The aim is to find the biaxial strain in the (001) plane that gives HgSe (zinc blende) a density of 7.90 g/cm³, within 0.01 g/cm³. This is worked out with a series of calculations using PBEsol in CP2K 2026.2. The choice is limited to the settings that can actually be calculated, namely 0, +1.5, +3 and +4.5 %.

The first run, at +3 %, gives 7.81 g/cm³.

Physics gives a clear hint here, since stretching a crystal usually lowers its density. As the value so far is too low, the next step is +1.5 %, which yields 7.85 g/cm³.

The last two runs, joined by a straight line, reach the target at roughly -0.4 %. So the next run is at 0 %, the nearest setting available, giving 7.90 g/cm³.

With this result inside the tolerance, the search is complete after three runs.